**Tuning the mean nearest-neighbour distance of BP (zinc blende) through the share of P replaced by N**

To find the share of P replaced by N that gives BP (zinc blende) a mean nearest-neighbour distance of 1.99 Å (within 0.02 Å), I ran tblite with GFN1-xTB at several settings. Keep in mind that the settings are limited to 0, 33.3, 66.7 and 100 %.

First I tried 100 %. The result was 1.56 Å. The first run used a setting at one end of the range, and its value was too low. So only settings on one side are left. Next I tried 33.3 %. It gives 1.73 Å. The step helped but fell short. So I went further, to 0 %. That gave 1.98 Å. This lies within the tolerance of the target. The search took three runs.